Which of these 9 crystals of space group P2_1 that contain oxygen has a Young's modulus of 217.7 GPa, within 6.0 GPa? I calculated the Young's modulus one candidate at a time with SevenNet-0 in SevenNet. From earlier calculations, the mean nearest-neighbour distance of each candidate is already known:

| candidate | mean nearest-neighbour distance (Å) |
|---|---|
| TiNbO4 | 1.9639 |
| La2YAlO6 | 2.0331 |
| HfGeO4 | 1.7792 |
| SiGeO4 | 1.6711 |
| TiGeN2O | 1.8128 |
| YTaO4 | 2.0503 |
| SiCO4 | 1.4270 |
| SiGeN2O | 1.7059 |
| ZrHfSn2O8 | 2.0936 |

For crystals of space group P2_1 that contain oxygen, previous results show the Young's modulus is mostly higher where the mean nearest-neighbour distance is larger. We use this to pick the next candidate.

1. SiGeN2O goes first and comes out at 165.3 GPa.
2. That's too low, so next is a crystal with a larger mean nearest-neighbour distance: TiNbO4, at 1.9639 Å. It gives 121.0 GPa.
3. Against the rule of thumb, TiNbO4 moved away from the target. Mean nearest-neighbour distance is a guide, not the whole story. Since the value lies below the target, we choose a larger mean nearest-neighbour distance and calculate ZrHfSn2O8 (2.0936 Å), which gives 214.3 GPa.

This crystal fits the target of 217.7 GPa. The search ends here.